To find where the mean nearest-neighbour distance of Ti3W4 (Fmmm) equals 2.711 Å within 0.002 Å, we vary the strain along [001] under uniaxial stress and calculate each setting with PBE in VASP. We compute this quantity only at -1.6, -0.8, 0, +0.8 and +1.6 %.

Starting at +1.6 %, we obtain a value of 2.750 Å. The value so far is too high. Since stretching a crystal usually moves its atoms apart, the next run uses 0 %, which gives 2.733 Å. A straight line through the last two runs reaches the target at about -2.07 %. The nearest available setting, -1.6 %, gives 2.712 Å. This result lies within the tolerance, and the search ends.